**Finding the biaxial strain in the (010) plane that gives ZrTaSiGe (Pmm2) a chosen volume per atom**

Here the task is to find the biaxial strain in the (010) plane that brings the volume per atom of ZrTaSiGe (Pmm2) to 16.98 Å³, with a tolerance of 0.02 Å³. The runs are done with PBEsol in VASP 6.6.1. For this question I work with the settings -1, -0.5, 0, +0.5 and +1 % only, because those are the ones at which a run can be done.

To start, I take +1 % and get 17.15 Å³. I have a value that is too high. Because stretching a crystal usually gives it more volume, the next setting to try is +0.5 %, and it yields 17.07 Å³. Drawing a straight line through the last two results, I expect the target near −0.06 %. I take the closest available setting, 0 %, and get 16.98 Å³. That meets the target 16.98 Å³ within the tolerance, and I stop.